For GaInO3 (P6_3/mmc), we searched for the strain along [0001] under uniaxial stress yielding a transverse strain of −0.22 % within 0.05 %, with each run calculated at the PBEsol level in VASP 6.6.1. Runs can be carried out only at -1.6, -0.8, +0.8 and +1.6 %, with no intermediate settings.

The search starts at −1.6 % with a result of 0.53 %. It is known that a crystal that is stretched in one direction usually shrinks across it. As the value reached so far is too high, the search moves to the side this points to, where −0.8 % gives 0.26 %. A straight line through the last two runs reaches the target at about +0.62 %. The nearest available setting is +0.8 %, which gives −0.24 %. With this result inside the tolerance, the search stops, having taken three runs in total.